Which of 10 crystals of three elements has an effective hole mass of 0.315 mₑ, within 0.040 mₑ? To answer this, we calculated the effective hole mass of the candidates one at a time, with r2SCAN+rVV10 in VASP 6.6.1.

Earlier calculations have already given the minimum direct gap for every candidate, and these values are collected in the following table.

```
candidate             minimum direct gap (eV)
TaBiC2 (P6_3mc)                         1.634
SnPb3O4 (I4mm)                          2.123
HfPtS4 (P3m1)                           1.734
LiCdP (half-Heusler)                    1.105
PbSnS2 (P3m1)                           1.116
Cu7AuO4 (P2/m)                          0.646
Cd5Te3Se2 (I-4m2)                       0.954
AlSbP2 (Cm)                             0.998
B2PN (C2/m)                             1.466
W3MoO8 (P-6m2)                          1.365
```

Among crystals of three elements, a larger minimum direct gap has generally gone together with a larger effective hole mass in earlier results, so the search was steered accordingly. The search opened with LiCdP, which gave 0.202 mₑ. The result was too low. We therefore chose a candidate with a larger minimum direct gap, PbSnS2 with 1.116 eV, and obtained 0.259 mₑ. With the value below the target, we moved to W3MoO8, whose minimum direct gap of 1.365 eV is larger, and found 0.485 mₑ. No crystal matching the target of 0.315 mₑ was found. According to the rule that steered the search and the values computed so far, the wanted crystal would have a minimum direct gap somewhere between 1.116 eV and 1.365 eV, and the untried candidates all lie outside this window. The result closest to it was PbSnS2's, at 0.259 mₑ, after three runs in all.